### Which share of Be replaced by Cu gives BeS (zinc blende) the density we want?

At which share of Be replaced by Cu does the density of BeS (zinc blende) reach 2.6 g/cm³, to within 0.1 g/cm³? Calculations with r2SCAN in VASP can answer that. The search is confined to 0, 25, 50, 75 and 100 %, as these are the only settings at which runs can be made.

To begin with, a calculation at 25 % yields 3.0 g/cm³.

That is too high, and one run does not show which way to go, so a second run is made at 0 %. It gives 2.4 g/cm³.

The two neighbouring settings 0 % and 25 % straddle the target of 2.6 g/cm³, but neither result is close enough to count. The smaller miss belongs to 0 %, with 2.4 g/cm³. Joining the two results with a straight line puts the target at about 8 %.